## Thickness of a film with (10-10) faces as a control on the ionisation energy of BaCa2F6 (P-3m1)

We ask at which thickness of a film with (10-10) faces the ionisation energy of BaCa2F6 (P-3m1) reaches 9.0 eV, within 0.1 eV, and answer with HSE06@PBE calculations in GPAW 26.7.0. The calculations start from crystal structures that PBEsol has already relaxed. Runs are available at 3.5, 7, 10.5 and 14 Å and at no other setting, so the answer must be one of these.

The first run, at 3.5 Å, gives 9.7 eV. Our first choice is the setting at one end of the range, and the result is too high. Only one side is left to search. We continue with 7 Å, which gives 9.0 eV. This is within the tolerance, so the search stops here.